The volume per atom of Sn (diamond) is to be brought to 35.395 Å³, within 0.040 Å³, by a suitable choice of biaxial strain in the (110) plane. The calculations use PBEsol in the unnamed code. For this question the available settings are -1, -0.5, 0, +0.5 and +1 %. No other values can be computed.

The search starts at 0 %, with a result of 34.975 Å³. It is known that stretching a crystal usually gives it more volume. As the value obtained so far is too low, the search moves to +0.5 %, and the result there is 35.188 Å³. Following a straight line through the last two runs, the target lies near +0.99 %. The next run uses +1 %, the nearest setting, and gives 35.410 Å³. The result lies within the tolerance, and the search stops here.